Aim: find the share of In replaced by Ga at which InSb (zinc blende) has a volume per atom of 30.4 Å³ (tolerance 0.3 Å³). Method: PET-OMat-S+D3(BJ), run in UPET. Calculations are limited to the settings 0, 25, 50, 75 and 100 %.

Starting at 100 % gives 28.8 Å³. A value below the target at the end of the range leaves only one direction open. The run with 75 % comes next and gives 30.3 Å³. That meets the target of 30.4 Å³ within tolerance. No further runs needed.